The aim is to find, among 9 crystals that contain arsenic, one whose band gap equals 0.82 eV within 0.04 eV. Candidates are calculated one at a time with PBE+D3, using SIESTA. The volume per atom of each candidate is known from earlier calculations and is listed below.

```
candidate           volume per atom (Å³)
GaAlAs2 (P3m1)                     23.61
CaCd2As2 (P-3m1)                   23.66
Al3InSb2As2 (Cmm2)                 27.95
Al2Ga2As3P (Amm2)                  22.93
GaIn2As3 (I-4m2)                   27.45
Al3As2P (Cmc2_1)                   22.59
Ga2AsP (P3m1)                      22.30
AlGa3SbAs2P (Pm)                   24.27
Ga3SbAs2 (I-4m2)                   25.64
```

Earlier results for crystals that contain arsenic show that those with a larger volume per atom mostly have a smaller band gap. This guides the choice of candidates. As the first candidate, Al3InSb2As2 has a band gap of 0.56 eV. This is below the target, so a crystal with a smaller volume per atom is next: GaIn2As3, with 27.45 Å³. It gives 0.00 eV. Against the rule of thumb, GaIn2As3 leads away from the target, indicating that the volume per atom alone does not decide the result. We continue the search. Being below the target, the result calls for a smaller volume per atom. The next candidate, CaCd2As2 at 23.66 Å³, gives 0.40 eV. The value is too low. We therefore turn to Ga2AsP, whose volume per atom is smaller at 22.30 Å³, and obtain 0.81 eV. This crystal meets the target, and no further candidates are examined.